Calculations with PBE in VASP 6.6.1 are used to answer one question: at which biaxial strain in the (11-20) plane does Si6SnC7 (R3m) reach an in-plane stress of -9.888 GPa, within 1.000 GPa? Not every setting can be computed. The runs are limited to -2, -1, +1 and +2 %.

The search begins at +2 %, and this run gives 9.129 GPa.
Here the result is too high. Since more stretching needs more tensile stress, we can tell where to look rather than guess. The next run uses -1 %, and it yields -4.968 GPa.
From the last two points, a straight line predicts the target at roughly -2.0 %. At -2 %, the nearest available setting, we get -10.153 GPa.
The result lies within the tolerance, so no further runs are needed.